For Zr4Cu4HgGe (Cmmm), the aim is a strain normal to the plane of 0.66 %, within 0.10 %, and the quantity to be varied is the biaxial strain in the (010) plane. The calculations were carried out at the SevenNet-0 level in SevenNet. Calculations are, however, available only at -1, -0.5, +0.5 and +1 %, so the answer must be drawn from these settings alone.

We begin at +0.5 %, which gives −0.57 %. Because a crystal that is stretched in a plane usually gets thinner across it, a value that is too low indicates which side of the range to explore. The next run, at −1 %, yields 1.20 %. Drawing a straight line through the two most recent results, one expects the target at roughly −0.54 %. At −0.5 %, the nearest available setting, the value is 0.61 %. This agrees with the target of 0.66 % to within the tolerance, and the search ends after three runs.